Here the biaxial strain in the (0001) plane serves as the setting to be tuned. The goal is a band gap of 1.622 eV for Ga2InP3 (P3m1), within 0.007 eV, as calculated with G0W0@LDA in ABINIT. The geometries used here come from an earlier relaxation with PBEsol. Only the settings 0, +0.5, +1 and +1.5 % are accessible in the calculations.

A first calculation is made at 0 %. It yields 1.665 eV.

The first run was made at an extreme setting. Its result was too high. This left only the settings on one side as candidates. The next choice was +0.5 %, which gave 1.625 eV.

This result lies within the tolerance, so the search ends here.